This brief seeks the biaxial strain in the (001) plane that brings the volume per atom of Si3SnO8 (C2) to 15.896 Å³ within 0.090 Å³, using PBEsol in VASP 6.6.1. The choice of setting is confined to -1.5, 0, +1.5 and +3 %.

A first run at +3 % yields 16.586 Å³.

Current value: too high. As stretching a crystal usually gives it more volume, the search turns to 0 %, which returns 15.630 Å³.

Drawing a straight line through the last two results gives about +0.8 %, so the next run is at +1.5 %, the nearest setting. It gives 16.092 Å³.

The search ends without a match. The target of 15.896 Å³ falls between the results for neighbouring settings 0 % and +1.5 %, yet both miss the tolerance. +1.5 % comes closest, with 16.092 Å³, and linear interpolation puts the target near +0.9 %.